Setting the maximum atomic spin moment of HfFe2 (P6_3/mmc) by pressure

The goal is the pressure at which HfFe2 (P6_3/mmc) has a maximum atomic spin moment of 1.62 μB, to within 0.01 μB. Each run uses PBE in VASP. Only 0, 5, 10 and 15 GPa are open to calculation.

At 5 GPa, the result is 1.71 μB. This is too high. With a single run the direction is unknown, so we test 15 GPa and get 1.53 μB. By a linear estimate, the target lies at about 10.0 GPa. The closest available setting is 10 GPa, and it gives 1.62 μB. That is within the tolerance, so no further run is needed. Total: three runs.